## Shear strain between [11-20] and [1-100] and the mean nearest-neighbour distance of SiGe3 (R-3m)

Using LAMMPS 22 Jul 2025 with Tersoff, runs for SiGe3 (R-3m) at different values of shear strain between [11-20] and [1-100] are made until the mean nearest-neighbour distance comes within 0.001 Å of 2.395 Å. Only 0, +1.5, +3 and +4.5 % are available as settings for the runs.

First run at 0 %: 2.409 Å. With the starting run at the edge of the range and its value too high, all remaining candidates lie on one side. Result for +1.5 %: 2.404 Å.

Drawing a straight line through the two latest results puts the target at about +4.2 %, so +4.5 % is used as the nearest available setting. Result: 2.395 Å. That is within tolerance, so the search stops here.